The 13 crystals of space group P2/m considered here are calculated one at a time with PBE in SIESTA 5.4.2, until one gives a net spin moment per atom of 0.257 μB within 0.050 μB. All structures used here had first been relaxed with PBEsol. Values of the density of states near the Fermi level from earlier calculations are given for each candidate in the table below.

| candidate | DOS within 0.2 eV of the Fermi level (states/eV per atom) |
|---|---|
| FeNi2Pt | 1.022 |
| MnFe2Ni3 | 0.894 |
| Fe5CoNi4 | 0.726 |
| CrMoSi2S2 | 0.615 |
| CoNi2Pt | 1.278 |
| CoCu | 0.831 |
| Li2FeCoO4 | 0.232 |
| CoNi2Cu | 1.284 |
| VPtTe4 | 0.596 |
| Co2Cu | 1.083 |
| FeOsBi2I2 | 0.660 |
| FeNi3 | 1.058 |
| Al2CoNi | 0.697 |

For crystals of space group P2/m, earlier calculations indicate that the net spin moment per atom is mostly larger where the density of states near the Fermi level is higher. The selection of candidates follows this trend.

The search begins with CoNi2Cu, which gives 0.701 μB.

With the result above the target, FeNi2Pt follows, having a density of states near the Fermi level of 1.022 states/eV per atom, which is lower. Its result is 1.125 μB.

Contrary to the rule of thumb, FeNi2Pt lies further from the target, which shows that the density of states near the Fermi level is not all that counts. With the result above the target, VPtTe4 follows, having a density of states near the Fermi level of 0.596 states/eV per atom, which is lower. Its result is 0.275 μB.

That result is within the tolerance, and this crystal is therefore the one sought.